The aim is to find the pressure at which Ru (hcp) has a basal-plane product of resistivity and mean free path of 5.161 ×10⁻¹⁶ Ω m² (tolerance 0.009 ×10⁻¹⁶ Ω m²). Calculations were run with PBE in VASP. The available settings are limited to 0, 4, 8 and 16 GPa.

The search begins at 0 GPa, which yields 5.217 ×10⁻¹⁶ Ω m². The first run used a setting at one end of the available range, and its value was too high. Only settings on one side therefore remain, and the next is 4 GPa, which gives 5.160 ×10⁻¹⁶ Ω m². This is within the tolerance of the target, so the search ends here.